Pressure needed for a chosen minimum direct gap in SnO2 (rutile)

This search uses PBEsol in VASP 6.6.1 to find out at which pressure the minimum direct gap of SnO2 (rutile) comes to 1.00 eV, within 0.01 eV. The available settings are limited to 0, 1.5, 3 and 6 GPa.

Run one is at 6 GPa and comes out at 1.19 eV. Run one used an extreme setting, and its value was too high. That leaves settings on one side only, and 3 GPa comes next, giving 1.03 eV. Right direction, but still short of the target. The next run is further along, at 1.5 GPa, and gives 0.96 eV. This one has no exact answer. 1.5 GPa and 3 GPa sit next to each other and their results enclose 1.00 eV, but both are outside the tolerance. 3 GPa gives the closest value, 1.03 eV. Drawing a straight line between the two results, the target would be reached at around 2.4 GPa.